For Ga2CuPSe2 (I-4m2), which share of Se replaced by S gives a Young's modulus of 100.0 GPa, to within 0.7 GPa? Calculations with r2SCAN, run in the unnamed code, will tell us. Calculations can only be run at the following settings: 0, 25, 50, 75 and 100 %.

The first run, at 50 %, gives 105.2 GPa. The value is too high. A second run, at 25 %, is needed to see which direction helps, and it gives 101.6 GPa.

That moved the value the right way, though not far enough. Going further, to 0 %, gives 98.3 GPa. Although 100.0 GPa falls between the results for 0 % and 25 %, neither is close enough, and there is no setting between them to try. We therefore report 25 %, at 101.6 GPa, as the closest. Interpolating linearly between the two suggests the target would be reached at about 13 %.

The runs discussed so far are summarised below, in the order in which they were performed.

```
share replaced (%)  Young's modulus (GPa)
50                                  105.2
25                                  101.6
0                                    98.3
```